Biaxial strain in the (0001) plane as a route to a target minimum direct gap in Ga3InO6 (R3)

At which biaxial strain in the (0001) plane does the minimum direct gap of Ga3InO6 (R3) reach 1.99 eV, within 0.02 eV? Calculations with PBE in GPAW answer this. The crystal structures had been relaxed with PBEsol before these calculations. Runs could be performed at -1.2, 0, +1.2 and +2.4 % and at no other settings.

The first run, at 0 %, gives 2.32 eV. The value exceeds the target, and with only one run the direction is unknown. A second run at -1.2 % gives 2.43 eV. Going the other way to +1.2 % gives 2.18 eV, since the last step led away from the target. Drawing a straight line through the last two results puts the target near +3.0 %, so the next run is at +2.4 %, the closest setting available. It gives 1.98 eV. This meets the target: at +2.4 % the value is 1.98 eV, after four runs in all.